## Searching crystals that contain hafnium for a target density of states near the Fermi level

The task is to find, among 15 crystals that contain hafnium, one with a density of states near the Fermi level of 0.105 states/eV per atom within 0.020 states/eV per atom. Candidates are calculated one after another using PBE in VASP. The table below lists the volume per atom of every candidate, taken from earlier calculations.

| candidate | volume per atom (Å³) |
|---|---|
| Sr2HfRuO6 (I4/m) | 13.14 |
| HfTaSi (Amm2) | 17.57 |
| HfTi3Si4 (Pmmm) | 15.38 |
| Zr2HfWSi4 (Pm) | 16.62 |
| Zr2HfCrN4 (P4mm) | 11.44 |
| Hf2TiN3 (Immm) | 11.08 |
| Sc3HfN4 (Pm-3m) | 11.49 |
| HfB2 (P6/mmm) | 9.94 |
| Hf4AlCdC2 (P-6m2) | 17.23 |
| HfTaO4 (P-4m2) | 10.96 |
| Hf2VMoSi4 (Pmmm) | 15.62 |
| Hf2Ti3C5 (R-3m) | 11.16 |
| HfTa2CN2 (P3m1) | 11.27 |
| Hf2Ti2CN (Pm) | 14.40 |
| HfNb4N5 (I4/m) | 11.04 |

Among crystals that contain hafnium, a larger volume per atom has mostly gone with a higher density of states near the Fermi level in earlier results. This helps us decide which candidate to try.

First, Hf4AlCdC2 is calculated, giving a density of states near the Fermi level of 0.454 states/eV per atom.

Since the value is too high, we try Sr2HfRuO6, whose volume per atom is smaller at 13.14 Å³. The result is 0.281 states/eV per atom.

To bring the value down, we pick a crystal with a smaller volume per atom: HfTaO4, at 10.96 Å³. This gives 0.684 states/eV per atom.

The result for HfTaO4 moved away from the target, against the rule of thumb, so the volume per atom is not all that matters. The search continues. Since the value is too high, we try HfB2, whose volume per atom is smaller at 9.94 Å³. The result is 0.100 states/eV per atom.

That is within the tolerance, so the search ends here after four runs.